Which biaxial strain in the (0001) plane gives Zr4C3N (R-3m) a density of 6.957 g/cm³? The tolerance is 0.010 g/cm³. Runs with PBEsol in Quantum ESPRESSO 7.5 settle this. Runs are available only at the following settings: -2.25, -1.5, -0.75 and 0 %.

Starting at 0 % gives a value of 6.883 g/cm³. The result up to now is too low. The relevant fact is that stretching a crystal usually lowers its density. This points toward -0.75 %. At -0.75 % the value is 6.958 g/cm³. This value counts as a match for the target of 6.957 g/cm³. The search ends here.